Goal: a lattice parameter a of 5.04 Å (within 0.01 Å) for Ti2N (rutile), reached by changing the share of Ti replaced by Hf. Calculations were done with r2SCAN+SOC in the unnamed code. Only the settings 0, 6.25, 12.5 and 25 % were available for the runs.

We started at 6.25 %, which gave 4.96 Å. The value was below the target. Since the direction was not yet known, we tried 12.5 % next and got 4.99 Å. The last two runs, joined by a straight line, pointed to about 22.9 %. The next run was at 25 %, the nearest available setting, and gave 5.04 Å. It lay within the tolerance, and the search stopped there.